In this section, the pressure was sought at which the lattice parameter a of MgGeO2 (Amm2) reached 2.9974 Å to within 0.0040 Å. The runs were made with LDA in SIESTA 5.4.2. Only the settings 0, 5, 10 and 15 GPa were open to calculation.

At 10 GPa, the first calculation yielded 2.9368 Å. Because pressure usually shortens the lattice parameters, and the value up to this point was too low, 0 GPa was taken as the next setting. It yielded 2.9989 Å. This result met the target of 2.9974 Å within the tolerance, which ended the search after two runs.